We look for a band gap of 0.424 eV, within 0.100 eV, among 8 crystals that contain hafnium. The band gap is calculated with vdW-DF-cx in Quantum ESPRESSO, one candidate at a time. Before these calculations, the structures had been relaxed with PBE. Each candidate comes with a known mean atomic mass, listed here:

```
candidate  structure  mean atomic mass (u)
Hf3TiO8         C222                  59.3
Zr3HfN4         Cmmm                  63.5
Zr3HfO8           P1                  48.3
Zr3HfS8           P1                  59.1
ZrHfPb2O6       Pmm2                  78.0
Sr3Hf2O7      I4/mmm                  61.0
ZrHfNbN3        I4mm                  67.4
BaHfInSi2       Cmmm                  97.4
```

We can lean on earlier results for crystals that contain hafnium. In those, crystals with a higher mean atomic mass mostly had a smaller band gap. The choice follows this trend. Our first calculation is for Hf3TiO8. It gives 3.034 eV. We are above the target. So we look for a higher mean atomic mass. ZrHfPb2O6, at 78.0 u, gives 2.224 eV. Too high. The next candidate should have a higher mean atomic mass. We choose BaHfInSi2, whose mean atomic mass is 97.4 u, and get 0.000 eV. After three runs, the search stops here without a match. The results so far, read together with the rule that guided the search, put the wanted mean atomic mass between 78.0 u and 97.4 u. None of the untried candidates falls in that range. The closest result was for BaHfInSi2, at 0.000 eV.